**Screening crystals of space group R3m that contain carbon by Fermi velocity**

Among 8 crystals of space group R3m that contain carbon, we look for one with a Fermi velocity of 3.1 ×10⁵ m/s, to within 0.2 ×10⁵ m/s. Each candidate is calculated in turn, with LDA (VWN) in FLEUR. The geometries come from an earlier relaxation with r2SCAN.

Each candidate's mean atomic mass is known in advance, and the table lists it.

\begin{tabular}{lr}
\hline
candidate & mean atomic mass (u) \\
\hline
HfTaCN & 96.36 \\
ZrTaCN & 74.55 \\
TiWCN & 64.43 \\
V2GeC & 46.63 \\
TiMoCN & 42.46 \\
TaNbCN & 74.97 \\
ZrTiC & 50.37 \\
TaMoCN & 75.73 \\
\hline
\end{tabular}

For crystals of space group R3m that contain carbon, earlier results suggest a simple rule: a higher mean atomic mass mostly means a higher Fermi velocity. We follow it here.

The first candidate, TaMoCN, comes out at 5.5 ×10⁵ m/s. Too high, so we move to a lower mean atomic mass and try ZrTiC (50.37 u), which gives 3.1 ×10⁵ m/s. This is the crystal we were looking for, found after two runs.